Which of 10 films with (010) faces that contain tellurium has an electron affinity of 3.722 eV, within 0.040 eV? We calculate the electron affinity one candidate at a time with LDA in SIESTA 5.4.2. Before these calculations, all structures were relaxed with a different method, PBEsol.

The table lists the band gap for each candidate, taken from earlier calculations.

| candidate | crystal structure | film | band gap (eV) |
|---|---|---|---|
| PdPtTe4(010) | P2_1/c | 6.8 Å | 0.207 |
| Ge3TeSeS(010) | Cm | 5.9 Å | 0.587 |
| Mg4TeSe3(010) | Cm | 10.7 Å | 2.440 |
| Sb4Te5Se(010) | Cm | 8.5 Å | 0.733 |
| RbHfAgTe3(010) | P2_1/m | 4.2 Å | 1.340 |
| MnZnCdTe3(010) | Imm2 | 4.4 Å | 0.541 |
| Hg4TeSeS2(010) | Cm | 4.3 Å | 1.629 |
| Ge2TeS(010) | Cm | 4.0 Å | 0.820 |
| AgIrTe4(010) | P2_1/c | 6.6 Å | 0.199 |
| Cd3HgTe4(010) | Cm | 6.9 Å | 1.791 |

For films with (010) faces that contain tellurium, earlier results link a larger band gap to a smaller electron affinity in most cases. Candidates are picked with this in mind.

The first result, for Hg4TeSeS2(010), is 3.836 eV.

Too high. The next choice is Cd3HgTe4(010), whose band gap of 1.791 eV is larger, and its result is 3.709 eV.

This crystal falls within the tolerance and is therefore the match. The search took two runs.